## Finding the share of Al replaced by Sn that gives Al3Cu2 (P-3m1) a chosen lattice parameter c

The aim is to find the share of Al replaced by Sn at which Al3Cu2 (P-3m1) has a lattice parameter c of 5.19 Å, within 0.02 Å. Method: PBE in VASP. The available settings are 0, 5.56, 11.11 and 16.67 %, and no others can be run.

A run at 0 % yields 5.04 Å. Starting at the extreme setting left a value that is too low. Every remaining setting lies on one side. The next run uses 5.56 % and gives 5.12 Å.

A straight line through the two latest runs points to about 10.4 %. The run at 11.11 %, closest to it, gives 5.19 Å. Close enough to the target. Search finished after three runs.

The table below lists all runs in the order they were made.

| share replaced (%) | c (Å) |
|---|---|
| 0 | 5.04 |
| 5.56 | 5.12 |
| 11.11 | 5.19 |